At which biaxial strain in the (111) plane does the volume per atom of C (diamond) come to 5.742 Å³, within 0.030 Å³? This is determined with MS2 in VASP. No settings other than -2.4, -1.2, 0, +1.2 and +2.4 % were considered in the runs.

The search is started at 0 %, which gives 5.611 Å³.

So far the value is too low. +1.2 % is tried next, since stretching a crystal usually gives it more volume. It gives 5.739 Å³.

The target is thus met within the tolerance after two runs.